Band gap of MgZn2O3 (P6_3mc) tuned by pressure

Aim of this series: the pressure giving MgZn2O3 (P6_3mc) a band gap of 1.330 eV within 0.008 eV, found from runs with PBEsol in VASP 6.6.1. Runs were possible only at 0, 3, 6 and 12 GPa.

First run at 0 GPa: 1.293 eV. The result of the first run, made at an end of the range of settings, was too low. That left only the settings on one side. 6 GPa was tried next and gave 1.375 eV. A linear estimate placed the target at about 2.7 GPa. The run was made at 3 GPa instead, as the nearest possible setting, and gave 1.335 eV. That met the target within the tolerance. The search was closed after three runs.